### Finding the pressure that gives CuAg2Sn (Pmn2_1) its target change in volume per atom

We want the pressure at which the change in volume per atom of CuAg2Sn (Pmn2_1) comes to −9.7 %, give or take 0.4 %. Calculations with PBEsol in GPAW should tell us. The choice is restricted to the settings we can actually run, which are 5, 10, 15 and 20 GPa.

Our first run is at 10 GPa. It comes out at −7.2 %. Since the result is too high and a single run gives no direction, we add a run at 15 GPa, which gives −9.8 %.

Good enough: it is inside the tolerance band around −9.7 %, so no further runs are needed. For the record, an interpolation between runs puts exactly −9.7 % at about 14.81 GPa.